This search looks for the biaxial strain in the (001) plane that brings the minimum direct gap of GaP (zinc blende) to 1.88 eV (tolerance 0.01 eV). Calculations use PBEsol in Quantum ESPRESSO 7.5. The available settings are limited to -1.6, -0.8, 0, +0.8 and +1.6 %, and the answer must be sought among these.

Run 1 at 0 % gives 1.80 eV. Too low so far. To see which direction helps, a second run at -0.8 %: 1.85 eV. Going by a linear estimate, about -1.28 %. The nearest setting is -1.6 %, giving 1.88 eV. That is within the tolerance, so the search stops here after three runs.